## Memo: maximum zone-centre phonon frequency without LO shift requirement and candidate selection among crystals that contain indium

To find which of 12 crystals that contain indium reaches a maximum zone-centre phonon frequency without LO shift of 357 cm⁻¹ (within 20 cm⁻¹), candidates were run one by one with PET-OMat-S+D3(BJ) in UPET.

Known values of the volume per atom, from earlier calculations, are as follows.

| candidate | structure | volume per atom (Å³) |
|---|---|---|
| CsRbIn2BrCl5 | Imm2 | 33.90 |
| In2SeS | P6_3mc | 27.90 |
| In2Te3 | Cmc2_1 | 33.29 |
| YAlInN3 | P2_1 | 14.23 |
| TaInCl8 | P2 | 27.82 |
| Sc2GaIn2N5 | Cm | 11.52 |
| InSe | P-6m2 | 29.29 |
| InAgHg2Te4 | I-42m | 34.33 |
| InTe | R3m | 35.23 |
| In2TeSe | P3m1 | 32.16 |
| In4Te2SeS | P3m1 | 31.53 |
| In5SbP4 | R3m | 27.26 |

For crystals that contain indium, earlier results link a larger volume per atom to a lower maximum zone-centre phonon frequency without LO shift in most cases. The choice of candidates follows that trend.

The first candidate is TaInCl8, and its maximum zone-centre phonon frequency without LO shift comes out as 403 cm⁻¹.

With the result too high, the search moves to InSe, whose volume per atom is 29.29 Å³, a larger value. It yields 221 cm⁻¹.

The next choice follows a straight line through the last two results, which reaches the target at a volume per atom near 28.19 Å³. Nearest remaining is In2SeS (27.90 Å³), with 269 cm⁻¹.

Search status: closed without a match. Based on the results so far and the rule guiding the search, the wanted crystal should have a volume per atom between 27.82 Å³ and 27.90 Å³. None of the untried candidates falls in that range. The closest result was that of TaInCl8, at 403 cm⁻¹.